**Finding the biaxial strain in the (010) plane at which Fe2NiPt (Pmmm) reaches a target Fermi velocity**

In this protocol the biaxial strain in the (010) plane is varied until the Fermi velocity of Fe2NiPt (Pmmm), calculated with PBEsol in Quantum ESPRESSO, matches 3.208 ×10⁵ m/s within 0.050 ×10⁵ m/s. Within the present set of calculations, the setting can take only the values 0, +1.5, +3 and +4.5 %, and values in between are not accessible.

The search opens with a run at +1.5 %, which gives 3.990 ×10⁵ m/s. The result lies above the target. One run alone does not reveal the direction in which to move, so we try 0 % next and obtain 4.194 ×10⁵ m/s.

Because the change took the value further from the target, the search turns to +3 %, on the other side, which yields 3.638 ×10⁵ m/s. Drawing a straight line through the two most recent results, we estimate that the target is reached near +5.3 %. We therefore run at +4.5 %, the closest available setting, and obtain 3.224 ×10⁵ m/s. With this value inside the tolerance, the search is complete after four runs.